# Adjusting strain along [100] under uniaxial stress to reach a set band gap for Zn2Cd3HgS6 (Cm)

Search over the strain along [100] under uniaxial stress for Zn2Cd3HgS6 (Cm), target band gap 0.812 eV, tolerance 0.005 eV. Method PBE, program VASP. The calculations can be done at -1.2, 0, +1.2 and +2.4 % and at no other settings.

Starting at 0 %, the result is 0.879 eV. Result too high, direction unknown from one point. Run at −1.2 % gives 0.906 eV. A linear estimate gives about +3.0 %. Run at +2.4 %, nearest possible: 0.815 eV. That meets the target 0.812 eV within tolerance. Search stopped after three runs.